We look for the pressure that brings the mean nearest-neighbour distance of KBiO2 (R-3m) to 2.491 Å, allowing a deviation of 0.003 Å. The runs are PBEsol calculations carried out in the unnamed plane-wave code. Here the available settings are 0, 2.5, 5 and 7.5 GPa, and results exist for no others.

The first run, at 0 GPa, gives 2.510 Å. As the value we have is too high, we use the fact that pressure usually brings the atoms closer together to decide where to go next. This points to 5 GPa, for which the calculation gives 2.470 Å. A linear estimate based on the last two runs gives about 2.4 GPa. The nearest possible setting, 2.5 GPa, yields 2.489 Å. Since this lies within the tolerance of the target value, we stop here, having made three runs in total.